The task is to find, among 10 crystals that contain lead, a crystal whose band gap is 0.632 eV within 0.060 eV. Each candidate is calculated in turn with HSEsol, using VASP 6.6.1. The crystal structures had been relaxed beforehand with r2SCAN+rVV10.

The known mean atomic masses of the candidates are these.

| candidate | structure | mean atomic mass (u) |
|---|---|---|
| PbSe | rock salt | 143.09 |
| PbBi2Te4 | R-3m | 162.22 |
| Pb2TeSe | Pmn2_1 | 155.24 |
| PbSe | Cmcm | 143.09 |
| ScPbPI2 | P-6m2 | 107.39 |
| ScPbPBr2 | P-6m2 | 88.59 |
| CdPbO2 | P4/nmm | 87.90 |
| PbS | rock salt | 119.63 |
| PbIF | P4/nmm | 117.70 |
| ScPbPCl2 | P-6m2 | 70.81 |

In earlier results for crystals that contain lead, those with a higher mean atomic mass have mostly had a smaller band gap, so we choose candidates with this in mind.

Take ScPbPI2 first. Its calculated band gap is 1.302 eV.

Since the value is too high, we choose PbSe (rock salt), with a higher mean atomic mass of 143.09 u, and obtain 0.674 eV.

With this result we have found the crystal sought, and the search ends.